### Selection among crystals of three elements by band gap

The target is a band gap of 3.25 eV, with a tolerance of 0.10 eV, and the candidates are 13 crystals of three elements. Their band gap is calculated individually with LDA in GPAW. All calculations use structures relaxed beforehand with PBE+D3(BJ).

The candidates are listed below with their mean atomic mass, which is known beforehand.

| candidate | structure | mean atomic mass (u) |
|---|---|---|
| Sb4Se3S3 | Pmn2_1 | 82.0 |
| MoTeSe | P-3m1 | 100.8 |
| ZrHf3S8 | P-3m1 | 73.6 |
| W3MoS8 | Cm | 75.3 |
| NbBiSe4 | P-6m2 | 103.0 |
| Sn5SeS9 | Cm | 64.1 |
| NbW3S8 | P-6m2 | 75.1 |
| NbPBr | P3m1 | 67.9 |
| Br2Cl3F3 | Cm | 40.4 |
| Si2CO2 | I-4m2 | 20.0 |
| LiH2N | P4_2/ncm | 5.7 |
| Nb3VSe8 | P3m1 | 80.1 |
| Au2Hg2O5 | P-3m1 | 97.2 |

Within crystals of three elements, those with a higher mean atomic mass have in earlier results mostly shown a smaller band gap. The next candidate is chosen with this in mind.

Br2Cl3F3 is calculated first and gives 1.54 eV.

The result falls short of the target. The next candidate is therefore LiH2N, whose mean atomic mass is lower at 5.7 u. Its result is 3.31 eV.

This is the crystal that was looked for, and the search stops here.